**Selecting crystals of space group Pm by their Debye temperature: a worked example**

Among 14 crystals of space group Pm, we look for a Debye temperature of 353.6 K with a tolerance of 10.0 K. The Debye temperature of each candidate is calculated with PET-OMat-S in UPET 0.3.1, one at a time.

The following table shows each candidate with its known mean atomic mass.

| candidate | mean atomic mass (u) |
|---|---|
| Co2NiPdGe4 | 71.7 |
| Zr5HfC2N4 | 59.6 |
| Cd4Te2SeS | 102.0 |
| AgAuPdSn | 132.5 |
| Ge2SnN4 | 45.7 |
| Co3Mo3Si2GeSn | 71.2 |
| Zr2Hf4TiIrSi8 | 85.1 |
| Al2Ga4As5N | 60.1 |
| Ti2V2Si3Ge | 44.3 |
| Al4SeS3 | 35.4 |
| Mg3ZnCd4Te5Se3 | 91.4 |
| ScAlGa4In2As8 | 73.7 |
| AlGaIn4P6 | 61.8 |
| Ni5Pd3Si2Ge6 | 69.0 |

Among crystals of space group Pm, a higher mean atomic mass mostly goes with a lower Debye temperature, as earlier results show. We use this to choose among the candidates. We start with Ni5Pd3Si2Ge6, which gives 331.9 K. Too low. Following the rule of thumb, we pick AlGaIn4P6, with a lower mean atomic mass of 61.8 u. The result is 330.3 K. Against the expected tendency, AlGaIn4P6 moved the result away from the target. The mean atomic mass alone does not determine the outcome. The search goes on. To raise the result, we choose a lower mean atomic mass. The candidate Zr5HfC2N4 (59.6 u) gives 611.0 K. The result is above the target. The next choice is a crystal with a higher mean atomic mass: Al2Ga4As5N, at 60.1 u. It gives 351.4 K. This crystal meets the target of 353.6 K within the tolerance. The search ends here, after four runs.